Among 13 crystals that contain lead, one with a minimum direct gap of 3.9 eV, within 0.1 eV, was sought. The minimum direct gap was calculated for one candidate at a time with VASP at the PBEsol level. Values of formation energy from earlier calculations are collected below for all candidates.

```
candidate          structure  formation energy (eV/atom)
HgPb3Te4                 R3m                     −0.1204
MgFePbH6               F-43m                     −0.0483
Cd5PbSe3S3              P3m1                     −0.5248
ScPb2SbO6             P4/mmm                     −1.9101
BaLaPbPO6              F-43m                     −2.4564
CsNaPb2I6             P4/mmm                     −0.9946
HfAg2PbS4               C2/m                     −0.7035
Ag2PbS2                P-3m1                     −0.2235
BaHf2PbO6               Amm2                     −3.0734
Sr2ZrPbO6               Amm2                     −2.5410
KPbBr3      cubic perovskite                     −1.2831
HfTiPb2O6              Fm-3m                     −2.5166
GePbTeS                  R3m                     −0.2861
```

Among crystals that contain lead, a higher formation energy has mostly been found together with a smaller minimum direct gap in earlier results. The choice of the next candidate is guided by this. For HfTiPb2O6, calculated first, the result was 2.5 eV. The value falls short of the target. Accordingly, BaHf2PbO6, whose formation energy is lower at −3.0734 eV/atom, was calculated next and yielded 3.9 eV. This crystal meets the tolerance and is recorded as the result of the search, which required two runs.